Question: at which pressure does the density of BN (Fmm2) reach 2.48 g/cm³, within 0.01 g/cm³? We answer this with LDA calculations in Quantum ESPRESSO. Only the settings 0, 1, 2, 3 and 4 GPa are available for runs.

Run 1 is at 0 GPa and gives 2.35 g/cm³.

The last result is too low. The relevant physics is that pressure raises the density. 2 GPa lies on the side this suggests. Its result is 2.48 g/cm³. This matches 2.48 g/cm³ within the tolerance. No further runs are needed.